At what biaxial strain in the (10-10) plane is the mean nearest-neighbour distance of GaP (R-3m) equal to 2.254 Å, within 0.001 Å? LDA calculations in SIESTA give the answer. The available settings are -2.4, -1.6, -0.8 and 0 %, and no others can be run.

The first run, at −1.6 %, gives 2.264 Å.

−2.4 % comes next, because stretching a crystal usually moves its atoms apart and the value so far is too high. It gives 2.254 Å. This meets the target of 2.254 Å within the tolerance, and the search ends after two runs.